## Reaching a chosen strain normal to the plane in Si3Ge3N8 (C2) by adjusting the biaxial strain in the (010) plane

For Si3Ge3N8 (C2), the biaxial strain in the (010) plane giving a strain normal to the plane of -2.57 % within 0.30 % is sought through PBE calculations in VASP. We considered exclusively the values -2.4, -1.2, +1.2 and +2.4 %.

The first run, at -2.4 %, gives 2.59 %. Physical reasoning sets the next step: a crystal that is stretched in a plane usually gets thinner across it. As the value is too high, the search continues at +1.2 % and obtains -1.23 %. From a straight line through the two latest results, the target lies near +2.5 %. We use +2.4 %, the closest setting, and obtain -2.43 %. The result agrees with the target of -2.57 % within the tolerance, and the search is complete.

All runs described above are listed below in the order in which they were performed.

| strain (%) | normal strain (%) |
|---|---|
| -2.4 | 2.59 |
| 1.2 | -1.23 |
| 2.4 | -2.43 |